We are looking among 11 films that contain titanium for one with a work function of 3.424 eV, give or take 0.040 eV. Each candidate is calculated separately with PBEsol in VASP.

The table shows the mean nearest-neighbour distance of every candidate, taken from earlier calculations.

\begin{tabular}{lrrr}
\hline
candidate & crystal structure & film & mean nearest-neighbour distance (Å) \\
\hline
Ti3O2(10-11) & R-3c & 8.4 Å & 1.9981 \\
HfTiSi2(010) & P2\_1/m & 3.7 Å & 2.5232 \\
Hf2TiC3(10-10) & P-3m1 & 11.1 Å & 2.1404 \\
Ti2WMoC4(010) & C2/m & 4.6 Å & 2.0793 \\
Ti2AlC(11-20) & P6\_3/mmc & 6.1 Å & 2.1925 \\
Ti2N(100) & rutile & 4.9 Å & 2.0040 \\
TiIrSi2(010) & Pmc2\_1 & 9.3 Å & 2.3872 \\
Ti2VMoN2(100) & Imm2 & 4.0 Å & 1.9722 \\
Ti3Ni2Si10(001) & – & 11 Å, Ni at the surface & 2.4056 \\
Ti2MoSi6(001) & C222 & 13.0 Å & 2.5397 \\
TiAl4Ni(010) & Amm2 & 3.9 Å & 2.4837 \\
\hline
\end{tabular}

Among films that contain titanium, a larger mean nearest-neighbour distance has mostly gone with a larger work function in earlier results. That guides which candidate we try. We start with Ti2MoSi6(001): 3.743 eV. Too high. We move to a smaller mean nearest-neighbour distance and take Ti3Ni2Si10(001), with 2.4056 Å, which gives 4.431 eV. The result for Ti3Ni2Si10(001) moved away from the target, against the rule of thumb, so mean nearest-neighbour distance is not all that counts. We continue. Since that is too high, we choose Ti2N(100), with a smaller mean nearest-neighbour distance of 2.0040 Å, and obtain 3.398 eV. That matches the target 3.424 eV within the tolerance, so this is the crystal we wanted.